Calculations with Stillinger-Weber in LAMMPS 22 Jul 2025 were used to establish at which biaxial strain in the (001) plane the density of CdHg3Se4 (P-43m) comes to 7.70 g/cm³, with a tolerance of 0.01 g/cm³. Calculations are available only at -1.5, -1, -0.5 and 0 %.

Starting at 0 % gave 7.63 g/cm³.

As the result is too low and stretching a crystal usually lowers its density, the search was moved accordingly. With -0.5 %, 7.66 g/cm³ was obtained.

Joining the last two results by a straight line puts the target at roughly -1.17 %. At -1 %, the nearest available setting, the result was 7.70 g/cm³.

This is within the tolerance of the target, and the search was ended after three runs.